Problem: from 10 films that contain gallium, find a crystal with an electron affinity of 3.445 eV (tolerance 0.030 eV). The electron affinity is computed with HSE06@PBE in GPAW for one candidate at a time. The crystal structures were relaxed beforehand with r2SCAN. Earlier calculations give the following values of band gap for the candidates.

```json
[
  {"candidate": "AlGa3P2N2(010)", "crystal structure": "Cm", "film": "7.0 Å", "band gap (eV)": 2.623},
  {"candidate": "Ga3As2P(010)", "crystal structure": "Imm2", "film": "17.8 Å", "band gap (eV)": 1.542},
  {"candidate": "AlGaAsP(11-20)", "crystal structure": "P3m1", "film": "5.9 Å", "band gap (eV)": 1.709},
  {"candidate": "Al4GaAs5(010)", "crystal structure": "Cm", "film": "4.0 Å", "band gap (eV)": 2.581},
  {"candidate": "Al3Ga2P5(010)", "crystal structure": "Cm", "film": "7.7 Å", "band gap (eV)": 2.130},
  {"candidate": "GaTlTe2(100)", "crystal structure": "I4/mcm", "film": "8.4 Å", "band gap (eV)": 1.331},
  {"candidate": "Al2Ga2AsP3(010)", "crystal structure": "Cm", "film": "9.8 Å", "band gap (eV)": 1.643},
  {"candidate": "Al3Ga3Sb2As4(010)", "crystal structure": "Cm", "film": "18.8 Å", "band gap (eV)": 1.166},
  {"candidate": "GaInP2(11-20)", "crystal structure": "R3m", "film": "4.0 Å", "band gap (eV)": 2.573},
  {"candidate": "CsGaS2(001)", "crystal structure": "C2/c", "film": "8.3 Å", "band gap (eV)": 3.761}
]
```

For films that contain gallium, earlier results suggest that a larger band gap usually comes with a smaller electron affinity, so the choice follows that trend. For Al3Ga2P5(010), chosen first, the result is 3.961 eV. A candidate with a larger band gap should bring the value down. The next one is Al4GaAs5(010), whose band gap is 2.581 eV, and it gives 3.431 eV. After two runs, Al4GaAs5(010) is found to meet the target with 3.431 eV.